### Adjustment of the minimum optical phonon frequency of Si7Ge (P-4m2) by biaxial strain in the (001) plane

The following runs, performed with PBE in VASP 6.6.1, seek the biaxial strain in the (001) plane that brings the minimum optical phonon frequency of Si7Ge (P-4m2) to 101.89 cm⁻¹, with a tolerance of 0.50 cm⁻¹. Calculations are available only at the following settings: -3, -2, -1 and 0 %.

The initial setting is 0 %, and the corresponding result is 106.11 cm⁻¹. At the extreme setting used first, the value was too high. This leaves only the settings on one side to be tried. The run at -2 % gives 100.51 cm⁻¹. The target thus lies between the results at -2 % and 0 %, so the next run is made at -1 %, between the two. It gives 102.90 cm⁻¹. Between the neighbouring settings -2 % and -1 % the result passes the target of 101.89 cm⁻¹, but neither setting comes within the tolerance. The setting -1 % gives the closest value, 102.90 cm⁻¹. Interpolating linearly, the target would be reached at roughly -1.4 %.